Which of the crystals of space group I-42m reaches the wanted formation energy?

This report follows a search among 12 crystals of space group I-42m. The target is a formation energy of −1.295 eV/atom within 0.100 eV/atom, and we calculate each candidate with PBEsol in VASP.

Earlier calculations provide the volume per atom of each candidate, listed below.

| candidate | volume per atom (Å³) |
|---|---|
| BaSc2ZrO6 | 12.75 |
| ZrTi2PbO6 | 11.43 |
| Y2ZrPbO6 | 14.24 |
| NaNbAg2Te4 | 33.03 |
| Li2MnSiO4 | 10.35 |
| CoCu2GeSe4 | 20.62 |
| Be2GaCuS4 | 16.15 |
| SrLi2GeS4 | 20.41 |
| SrSc2ZrO6 | 12.30 |
| Rb2KTaO8 | 15.98 |
| CsAg2PS4 | 23.32 |
| Al3InSb4 | 30.53 |

For crystals of space group I-42m, earlier results show that the formation energy mostly rises with the volume per atom, with a larger volume per atom giving a higher formation energy. This steers the search.

Our first calculation, for Al3InSb4, yields a formation energy of −0.101 eV/atom.

To bring the value down, we take CsAg2PS4, a crystal with a smaller volume per atom of 23.32 Å³. The result is −0.471 eV/atom.

Too high. We therefore turn to SrLi2GeS4, whose volume per atom is smaller at 20.41 Å³, and obtain −1.284 eV/atom.

This crystal is the one the search looks for, so it ends here.